# Biaxial strain in the (111) plane needed for a chosen minimum direct gap in Cs2AgSbCl6 (Fm-3m)

We looked for the biaxial strain in the (111) plane at which the minimum direct gap of Cs2AgSbCl6 (Fm-3m) comes to 2.650 eV, allowing a tolerance of 0.004 eV. Each run used r2SCAN in GPAW 26.7.0. Calculations are available only at the following settings: 0, +1.2, +2.4 and +3.6 %.

A first calculation at 0 % yields 2.659 eV.
The first run sat at one end of the available settings and its value came out too high. That leaves only the settings on one side, so the next run uses +1.2 %, which gives 2.650 eV.
That is close enough to the target of 2.650 eV, and the search ends.